The task is to find, among 10 crystals of three elements, one with a band gap of 1.32 eV, within 0.06 eV. Candidates are calculated one after another with LAK in VASP. The atomic positions and cell shapes had already been relaxed with PBEsol, not with the method used for these calculations.

We already have the mean atomic mass for each crystal, as follows.

```json
[
  {"candidate": "NiAsTe", "structure": "Immm", "mean atomic mass (u)": 87},
  {"candidate": "AlCo2Ru", "structure": "Heusler", "mean atomic mass (u)": 61},
  {"candidate": "In7AsP6", "structure": "R3m", "mean atomic mass (u)": 76},
  {"candidate": "CdSnSe2", "structure": "P-4m2", "mean atomic mass (u)": 97},
  {"candidate": "InNiCu", "structure": "P3m1", "mean atomic mass (u)": 79},
  {"candidate": "CdSnP2", "structure": "R3m", "mean atomic mass (u)": 73},
  {"candidate": "TiWO5", "structure": "I4mm", "mean atomic mass (u)": 45},
  {"candidate": "K2PdS2", "structure": "Immm", "mean atomic mass (u)": 50},
  {"candidate": "MnNi2Pt", "structure": "Cmmm", "mean atomic mass (u)": 92},
  {"candidate": "Sc2GaN3", "structure": "P-3m1", "mean atomic mass (u)": 34}
]
```

For crystals of three elements, earlier results suggest that the band gap is mostly smaller where the mean atomic mass is higher. We use this as a guide.

The search begins with CdSnSe2, for which the band gap is 0.61 eV. The value is too low. In7AsP6, whose mean atomic mass is lower at 76 u, comes next and gives 1.30 eV. That is within the tolerance, so the search ends with this crystal.